Target: a minimum direct gap of 0.90 eV (tolerance 0.06 eV) among 12 crystals of space group Pm. I run PBE+D3(BJ) in the unnamed code on one candidate after another. For each candidate the volume per atom is already known from earlier calculations, as follows.

```
candidate    volume per atom (Å³)
Bi3SbTe3Se3                30.345
Bi3SbTe6                   33.196
Al8Se5S3                   23.467
Sc3SbTe3Se3                26.933
Mo4Te3Se5                  21.509
W2Mo2SeS7                  17.691
WMoS4                      17.308
Al3B5N8                    10.070
CdSnO2                     17.238
CrTeO6                     14.471
ZnSnO2                     16.513
Sb4Te2SeS3                 26.653
```

My choice follows earlier results for crystals of space group Pm, in which a larger volume per atom mostly came with a smaller minimum direct gap.

1. I start with Al3B5N8: 2.73 eV.
2. That is above the target. I move to a larger volume per atom and take Sc3SbTe3Se3 (26.933 Å³), which gives 0.89 eV.

It matches 0.90 eV within the tolerance, so this is the crystal I wanted.